This entry seeks a crystal with a maximum zone-centre phonon frequency without LO shift of 334.3 cm⁻¹, within 20.0 cm⁻¹, among 10 crystals of space group P-3m1. Each candidate is calculated in turn with SevenNet-l3i5, using SevenNet 0.13.0.

The following table gives, for each candidate, the bulk modulus as found in earlier calculations.

| candidate | bulk modulus (GPa) |
|---|---|
| Co3Ni2Ag | 181 |
| HfCrSb2 | 63 |
| Cu5AuSn6 | 74 |
| ZrCrSb2 | 62 |
| Cr3NiBi4 | 60 |
| Sc2GaN3 | 191 |
| Cr3NiAs4 | 108 |
| Cd2HgF6 | 92 |
| Hf8Al4CN3 | 144 |
| LaYMn2O6 | 144 |

Earlier results for crystals of space group P-3m1 show that those with a higher bulk modulus mostly have a higher maximum zone-centre phonon frequency without LO shift. This guides the choice of candidate. The first candidate is Cr3NiBi4, with a maximum zone-centre phonon frequency without LO shift of 181.7 cm⁻¹. The value lies below the target, so Cd2HgF6, whose bulk modulus of 92 GPa is higher, is calculated next, giving 344.7 cm⁻¹. As the value meets the target of 334.3 cm⁻¹ within the tolerance, the search ends with this crystal.